### The transverse speed of sound of crystals of space group Cm: a screening for a target value

Out of 12 crystals of space group Cm, one is sought whose transverse speed of sound equals 2.04 km/s within 0.07 km/s. The transverse speed of sound is computed candidate by candidate with PET-OMAD-S in UPET. The mean nearest-neighbour distance of every candidate is known from earlier calculations. The following table collects these values.

```
candidate,mean nearest-neighbour distance (Å)
Al2B4Sb2AsP3,2.11
Al2In4PN5,2.07
Mg4ZnHgSe2S4,2.44
Al2AsP,2.39
ZnCd6Te6Se,2.71
AlGa7As5P3,2.39
Al2In3SbN4,2.07
Pt3W2Ge,2.65
Al6Sb3AsP2,2.46
Al2GaSbAs2,2.49
ZnCd4Se5,2.56
TaNbBi2,2.84
```

Among crystals of space group Cm, a larger mean nearest-neighbour distance mostly goes with a smaller value of the transverse speed of sound, according to earlier results. The search uses this relation.

The first candidate is Al2In4PN5. Its transverse speed of sound comes out as 3.09 km/s.

Too high a value calls for a larger mean nearest-neighbour distance. The candidate Mg4ZnHgSe2S4, with 2.44 Å, is calculated next and gives 2.08 km/s.

This crystal meets the target of 2.04 km/s within the tolerance. Two runs were needed in total.